Here we search 14 films that contain tin for a surface energy of 1.7 J/m² within 0.1 J/m². We run PET-MAD-S 1.6 calculations in UPET, one candidate after the other. The following table gives the mean nearest-neighbour distance for each candidate, as obtained in earlier calculations.

\begin{tabular}{lrrr}
\hline
candidate & crystal structure & film & mean nearest-neighbour distance (Å) \\
\hline
CdSnBiSb(11-20) & R3m & 9.4 Å & 2.8155 \\
ZnIrRuSn(110) & P4mm & 6.6 Å & 2.6153 \\
CdSnO3(001) & Pnma & 8.3 Å & 2.0857 \\
Sn2Sb2Se5(010) & Cm & 8.9 Å & 2.7101 \\
Ag3Sn(0001) & P6\_3/mmc & 7.1 Å & 2.9457 \\
SnP(110) & I4mm & 13.5 Å & 2.5932 \\
GeSnSb2Te5(010) & Cm & 12.4 Å & 2.8487 \\
AuSn4(100) & Ccce & 13.1 Å & 2.7957 \\
Li2SnN2(11-20) & P-3m1 & 6.5 Å & 2.0323 \\
Ti3Sn(001) & Cmcm & 9.4 Å & 2.8142 \\
Sn3N4(0001) & P6\_3/m & 8.7 Å & 2.0072 \\
Si3SnC4(11-20) & P3m1 & 8.0 Å & 1.8651 \\
PbSnS2(10-10) & R-3m & 8.3 Å & 2.6578 \\
Cu2SnS3(010) & Cc & 5.7 Å & 2.2788 \\
\hline
\end{tabular}

We can use what is known about films that contain tin. In earlier results, those with a larger mean nearest-neighbour distance mostly had a lower surface energy, and we choose the next candidate accordingly.

1. We start with Sn2Sb2Se5(010). Its surface energy is 0.2 J/m².
2. We fell short, so next comes Si3SnC4(11-20), whose mean nearest-neighbour distance of 1.8651 Å is smaller. Its result is 2.2 J/m².
3. From the last two results, a straight line suggests a mean nearest-neighbour distance of roughly 2.0764 Å. Among the candidates still open, CdSnO3(001) is closest with 2.0857 Å. It gives 1.4 J/m².
4. Drawing a straight line through the two latest results, we expect the target at a mean nearest-neighbour distance of about 2.0030 Å. We take Sn3N4(0001), at 2.0072 Å, and obtain 1.7 J/m².

So this crystal fits the target within the tolerance, and we stop here.